Our goal is a crystal with a degree of spin polarisation near the Fermi level of 72 %, within 2 %, among 12 crystals of two elements. With PBE in SIESTA 5.4.2, we calculate one candidate at a time until we find one. The table below lists the mean nearest-neighbour distance of every candidate, taken from earlier calculations.

```
candidate   structure  mean nearest-neighbour distance (Å)
CrSe         wurtzite                                2.530
Ti3Zn5         P4/mmm                                2.717
Fe3Ag      Cu3Au type                                2.666
NiPd          WC type                                2.628
FePd3            C2/m                                2.686
VAg3       Cu3Au type                                2.934
CoPt          WC type                                2.649
MnMo             Cmmm                                2.591
FeCo5           P-3m1                                2.485
MnRh        CsCl type                                2.633
FePt           P4/mmm                                2.700
Fe2Pt       CdI2 type                                2.539
```

Earlier results for crystals of two elements show that those with a larger mean nearest-neighbour distance mostly have a lower degree of spin polarisation near the Fermi level, and we use this to guide the choice of candidates.

The calculation for CrSe, our first candidate, yields 100 %. Because the value is above the target, we look for a larger mean nearest-neighbour distance and take Fe3Ag (2.666 Å). Its result is 72 %. This is the crystal we wanted, found after two runs.